We searched for the biaxial strain in the (10-10) plane at which the mean nearest-neighbour distance of TiIn3O6 (R3) equals 2.0574 Å to within 0.0010 Å. All runs used MACE-MPA-0 as implemented in MACE 0.3.16. Calculations are available only at -2.4, -1.2, 0, +1.2 and +2.4 %.

At 0 %, the first calculation gave 2.0759 Å. So far the result is too high. It is known that stretching a crystal usually moves its atoms apart. The search therefore moves to -1.2 %. There the value is 2.0664 Å. Drawing a straight line through the last two results gives about -2.3 % for the target. The closest setting available, -2.4 %, gave 2.0575 Å. This meets the tolerance. In total, the search required three runs.

The following table summarizes every run in the sequence in which it was carried out.

| strain (%) | mean nearest-neighbour distance (Å) |
|---|---|
| 0 | 2.0759 |
| -1.2 | 2.0664 |
| -2.4 | 2.0575 |